The question is which biaxial strain in the (001) plane gives AlInCdO4 (Imma) a band gap of 1.422 eV, allowing 0.010 eV. It is settled by optB86b-vdW calculations in VASP. Relaxed structures served as input, obtained beforehand with PBE. Of all possible settings, only 0, +1.5, +3 and +4.5 % are covered by calculations.

The search begins at +1.5 %, with a result of 1.320 eV.

Since one run cannot show the direction, a second is made at +4.5 % after this low value. It returns 1.162 eV.

The last two runs, joined by a straight line, point to roughly -0.4 %. 0 % is the closest setting available and yields 1.419 eV.

That result meets the target of 1.422 eV within the tolerance, so no further runs are needed.